Problem: at which pressure does the volume per atom of BeTe (zinc blende) reach 20.82 Å³, within 0.09 Å³? We answer this with calculations using PBEsol in Quantum ESPRESSO 7.5. The calculations are limited to the settings 0, 2, 4 and 6 GPa.

We begin at 0 GPa. The result is 22.04 Å³. The value so far is too high. We know that pressure lowers the volume per atom. This tells us which side to search. The next setting is 2 GPa, and it gives 21.37 Å³. A straight line through the last two runs reaches the target at about 3.6 GPa. The nearest available setting is 4 GPa. It gives 20.79 Å³. This lies within the tolerance, so we are done.